At which biaxial strain in the (100) plane does the strain normal to the plane of Ti2Si3Ge (C2) come to -0.89 %, within 0.09 %? I used PET-OMat-S calculations in UPET to find out. Calculations are possible at -2, -1, +1 and +2 % only, and at no other setting.

A first calculation at +1 % gives -0.42 %. So far the value is too high. Since a crystal that is stretched in a plane usually gets thinner across it, I moved to +2 %, which gives -0.84 %. I accepted this value, since it lies within the tolerance, and made no further runs.